Finding the biaxial strain in the (0001) plane at which NbN (NiAs type) attains a chosen volume per atom

At what biaxial strain in the (0001) plane does NbN (NiAs type) reach a volume per atom of 10.627 Å³, within 0.020 Å³? I addressed this with a series of PBEsol calculations in GPAW. Calculations can be carried out only at the following settings: 0, +0.8, +1.6 and +2.4 %.

The first run, at 0 %, gave 10.373 Å³.

The value obtained so far was too low. Since stretching a crystal usually gives it more volume, I chose +0.8 % as the next setting, which gave 10.495 Å³.

The last two runs, joined by a straight line, point to about +1.67 %. At +1.6 %, the closest available setting, I obtained 10.616 Å³.

This is close enough to 10.627 Å³ to fall within the tolerance, so no further runs were needed.